For Al7As5P2 (R3m), the biaxial strain in the (0001) plane giving a strain normal to the plane of 0.5 % within 0.1 % is located with PBE calculations in VASP. The settings available for runs are limited to -1, -0.5, +0.5 and +1 %.

The calculation at +0.5 % yields -0.3 %.

It is known that a crystal that is stretched in a plane usually gets thinner across it. With the current value too low, -0.5 % was therefore chosen next, and 0.2 % was obtained.

From a straight line through the last two results, the target is expected at about -1.10 %. The run at -1 %, the nearest possible, gives 0.5 %.

With 0.5 % at -1 %, the 0.5 % target is reached after three runs.